### Density among crystals of two elements

We seek, among 12 crystals of two elements, a crystal whose density is 15.1 g/cm³ to within 0.5 g/cm³. Each candidate is calculated in turn using PBEsol in GPAW 26.7.0.

The candidates and their known mean atomic masses:

```
candidate,structure,mean atomic mass (u)
AlMo,P3m1,61
NiAu,R-3m,128
NiP2,C2/c,40
BeTe,wurtzite,68
LaMg,CsCl type,82
RbCl,P6_3/mmc,60
FeAg,CsCl type,82
Ga3Cd5,R-3m,96
CuPt,WC type,129
NiW3,Fm-3m,153
LaPt5,P6/mmm,186
SnO2,P3_121,50
```

Among crystals of two elements, a higher mean atomic mass mostly goes with a higher density, according to earlier results. The search uses this rule. For FeAg, the first candidate, the calculation gives 9.4 g/cm³. The result is below target, so a higher mean atomic mass is called for. NiAu has 128 u and comes out at 15.0 g/cm³. This crystal is the one sought, and the search ends.